**Finding the biaxial strain in the (100) plane that gives ZrTiCo2Si4 (Pm) a target volume per atom**

We look for the biaxial strain in the (100) plane at which ZrTiCo2Si4 (Pm) has a volume per atom of 13.661 Å³, within 0.003 Å³, and run CHGNet 0.3.0 calculations in the chgnet package to find it. A run is possible at 0, +1, +2 and +3 %, and at no setting in between or beyond.

We start at 0 % and obtain 13.630 Å³.

Because the value is too low and stretching a crystal usually gives it more volume, the search chooses +1 % next. That run returns 13.662 Å³.

The target, 13.661 Å³, is reached within the tolerance, and the search stops.

By interpolation, the value would be exactly 13.661 Å³ at about +0.97 %.